### Finding a crystal with a given minimum direct gap among crystals that contain oxygen

Which of 11 crystals that contain oxygen has a minimum direct gap of 4.435 eV, within 0.100 eV? Calculations in VASP 6.6.1 with G0W0@PBE answer this, one candidate after another. Before these calculations, the structures were relaxed with another method. That method was PBE.

The table below lists the mean atomic mass of each candidate. These values are already known.

| candidate | structure | mean atomic mass (u) |
|---|---|---|
| TaBiO4 | Cmmm | 76 |
| NaLiIr2O4 | P2/m | 60 |
| CdHClO | P6_3mc | 41 |
| YAlO3 | R32 | 33 |
| SiGeN2O | P2_1 | 29 |
| Si2CO6 | C222 | 18 |
| HfTiO4 | F-43m | 48 |
| HfTiPb2O6 | R3m | 74 |
| MgSnO3 | R-3 | 38 |
| YAlO3 | Cc | 33 |
| HfTiO4 | Pc | 48 |

Among crystals that contain oxygen, a higher mean atomic mass mostly goes with a smaller minimum direct gap. Earlier results show this. We use it to choose the next candidate. The first crystal tried is CdHClO. The result is 4.257 eV. The value lies below the target. So the next candidate should have a lower mean atomic mass. We take MgSnO3, whose mean atomic mass is 38 u. The result is 4.418 eV. This is within the tolerance of the target. This crystal is the one we were looking for.